The aim here is to find the biaxial strain in the (001) plane at which Fe2CoPd (P4/mmm) has a volume per atom of 12.49 Å³ to within 0.01 Å³. We address this with CHGNet 0.3.0 in the chgnet package. Runs are available at -1.5, -1, -0.5 and 0 % and at no other settings.

Our first calculation was done at 0 %. It yields 12.60 Å³.

The value so far is too high. Since stretching a crystal usually gives it more volume, the next run moved to -0.5 %, which gave 12.57 Å³.

The linear estimate based on the last two runs is about -1.83 %. Running at -1.5 %, the nearest setting on offer, gives 12.49 Å³.

That result lies within the tolerance, and no further runs were needed. The search took three runs in total.